For YGaIn2N4 (Pm), a uniaxial stress of 1.2 GPa is targeted, with a tolerance of 0.3 GPa. The strain along [001] under uniaxial stress is varied, and each setting is calculated with SevenNet-l3i5 in SevenNet. Only the settings -2, -1, +1 and +2 % are accessible in the calculations.

The search begins at −1 %, which gives −1.3 GPa.

It is known that more stretching needs more tensile stress. With the current value too low, this fixes the side on which the next setting lies. The run at +1 % gave 1.3 GPa.

This value is within the tolerance. The search ends after two runs.

An interpolation between the runs places the exact value of 1.2 GPa at about +0.92 %.